## Tuning the band gap of GeO2 (rutile) by biaxial strain in the (001) plane

The question is at which biaxial strain in the (001) plane the band gap of GeO2 (rutile) reaches 2.24 eV, within 0.01 eV. Calculations with r2SCAN in GPAW 26.7.0 answer it. Each run must use one of the settings -1, -0.5, 0, +0.5 and +1 %.

At 0 % the result is 2.34 eV. The value is too high. One run gives no direction. The second run, at −0.5 %, yields 2.40 eV. A straight line through the two latest points reaches the target at roughly +0.83 %. The setting +1 % comes closest. The run there gives 2.24 eV. This value counts as a match for the target of 2.24 eV. The search ends here.